Target: a formation energy of −0.04 eV/atom, within 0.01 eV/atom, from a pool of 12 crystals that contain arsenic. Each run covers one candidate, using LDA in CP2K. The table below lists the mean atomic mass of each candidate, which is already known.

```
candidate,structure,mean atomic mass (u)
Al2Ga4SbAs2P3,Cm,58.1
Cd2GeSnAs4,Aem2,89.5
AlGaIn3As3P2,Cm,72.8
Al3BAs2P2,Pmm2,37.9
AlIn4AsP4,Imm2,68.5
GePbAs2,R3m,107.4
GaInAsN,Pm,68.4
B6AsN5,P-62m,17.5
Ga3AlAs4,Cm,67.0
Ga6As4PN,Pm,63.6
AlGa2SbAs2,C2,73.0
In4AsP3,R3m,78.4
```

For crystals that contain arsenic, earlier results mostly pair a higher mean atomic mass with a higher formation energy. Candidates are picked with this in mind.

Starting from AlGa2SbAs2, the calculated formation energy is −0.30 eV/atom. With the result too low, we turn to Cd2GeSnAs4, which has a higher mean atomic mass (89.5 u). Result: −0.04 eV/atom. This crystal is the one sought, so the search ends after two runs.